Which biaxial strain in the (10-10) plane brings the band gap of ZrGe2SnO6 (R3m) to 2.234 eV, give or take 0.005 eV? The calculations below, done with PBEsol in GPAW 26.7.0, settle it. Settings other than -1, 0, +1 and +2 % could not be run, so only those values are covered.

A first run at 0 % yields 2.269 eV. To see which way to go from a value that is too high, a second run at +1 % is needed. It gives 2.234 eV. That matches 2.234 eV within tolerance, so the search is done.